The question here is which strain along [0001] under uniaxial stress brings the density of HfN (NiAs type) to 13.911 g/cm³, within 0.020 g/cm³. I ran PBEsol in VASP to find it. The available runs cover -1.2, 0, +1.2 and +2.4 % and nothing in between.

My first calculation is at 0 %. It gives 14.101 g/cm³. With the value too high, I used what is known from physics: stretching a crystal usually lowers its density. That pointed me to +1.2 %, and the run gave 13.997 g/cm³. Drawing a straight line through the last two results puts the target at about +2.2 %. At +2.4 %, the nearest setting I can use, the result is 13.901 g/cm³. This result meets the target within the tolerance, and three runs were enough.